### Target ionisation energy among films that contain gallium

I look among 15 films that contain gallium for one with an ionisation energy of 7.715 eV within 0.050 eV, calculating each candidate in turn with r2SCAN in GPAW 26.7.0. The geometries used here had been relaxed with PBEsol in advance.

The table gives the band gap of each candidate, taken from earlier calculations.

```
candidate         crystal structure    film  band gap (eV)
AlGaSbP(11-20)                 P3m1   6.1 Å            0.6
GaInBP3(11-20)                 P3m1   7.5 Å            1.1
AlGa3As2P2(010)                  Cm   9.8 Å            1.1
AlGaS3(100)                    C2/m   7.6 Å            1.2
Ga2PN(11-20)                   P3m1   7.0 Å            1.5
AlGaInAs3(010)                   Cm   8.2 Å            1.4
AgGaS2(110)                   I-42d  10.0 Å            2.1
GaInP2(11-20)                   R3m   4.0 Å            2.1
Al3GaO6(11-20)                  R-3   9.7 Å            3.8
Ga2InAs2P(11-20)               P3m1   4.0 Å            2.0
GaSb(11-20)                wurtzite   8.6 Å            1.2
AlGa2AsP2(100)                I-4m2   5.9 Å            0.5
LiGaS2(100)                  Pmn2_1  17.1 Å            2.6
AlGa2As2P(100)                I-4m2   4.0 Å            2.0
AlGa2P3(100)                  I-4m2   5.8 Å            0.7
```

For films that contain gallium, a larger band gap has mostly gone with a higher ionisation energy in earlier results, and this guided my choice.

1. I start with AlGaInAs3(010), whose ionisation energy comes out at 5.358 eV.
2. The last result falls short, so I turn to Al3GaO6(11-20), whose band gap of 3.8 eV is larger. This gives 7.746 eV.

This crystal meets the target of 7.715 eV, which ends the search.